# Search for a wanted lattice parameter a among crystals with the half-Heusler structure

The goal is a lattice parameter a of 5.406 Å, within 0.040 Å, and the candidates are 14 crystals with the half-Heusler structure. Calculations with r2SCAN in the unnamed plane-wave code are done for one candidate at a time. The following table gives the mean atomic mass of every candidate. These values are known beforehand.

```
candidate	mean atomic mass (u)
YPtSn	134.2
MgZnSn	69.5
AlCuRh	64.5
ScPdSb	91.0
YHF	36.3
InCuAg	95.4
ZrRuSi	73.5
ScPtSb	120.6
TiNiSi	44.9
PtGeAs	114.2
ZrCoBi	119.7
YPtSb	135.2
ScNiSb	75.1
ZnNiSb	81.9
```

In earlier results for crystals with the half-Heusler structure, the mean atomic mass and the lattice parameter a mostly rise together, so that a higher mean atomic mass tends to mean a larger lattice parameter a. The candidates are picked with this in mind.

A first calculation for AlCuRh gives a lattice parameter a of 5.640 Å. Since the value is too high, the next choice is TiNiSi, with a lower mean atomic mass of 44.9 u. The result is 5.541 Å. The result is above the target. We therefore move to a crystal with a lower mean atomic mass, namely YHF (36.3 u), which gives 5.393 Å. This is the crystal the search was looking for.